There are 10 crystals that contain lanthanum to choose from, and the one wanted has a maximum zone-centre phonon frequency without LO shift of 820.97 cm⁻¹, to within 6.00 cm⁻¹. Its maximum zone-centre phonon frequency without LO shift is found by calculations with r2SCAN+D3(BJ) in the unnamed code, done for one candidate after another.

From previous calculations, the volume per atom is known for all of the candidates. These values are collected in the table.

```
candidate          volume per atom (Å³)
La2MgGeO6 (R-3)                    11.6
Ba2LaNbO6 (C2/m)                   16.0
LaYAl2O6 (R32)                     10.4
KLaHf2O6 (I-42m)                   13.5
LaGaO3 (R-3c)                      11.7
La2SeCl2F2 (R-3m)                  22.6
LaScO3 (P-6m2)                     18.5
LaLuO3 (P-6m2)                     19.8
Ba2LaTaO6 (C2/m)                   16.0
Ba2LaSbO6 (Fm-3m)                  16.1
```

For crystals that contain lanthanum, previous calculations suggest that a larger volume per atom usually goes together with a smaller value of the maximum zone-centre phonon frequency without LO shift. The search made use of this trend. The first calculation is for LaLuO3 and gives 638.28 cm⁻¹. This is too low, so the next candidate has a smaller volume per atom: Ba2LaNbO6, with 16.0 Å³. It gives 770.73 cm⁻¹. A straight line through the two latest results points to a volume per atom near 14.6 Å³. The remaining candidate closest to this is KLaHf2O6 (13.5 Å³). The calculation yields 819.18 cm⁻¹. The result is within the tolerance, which means this crystal is the answer, found after three runs.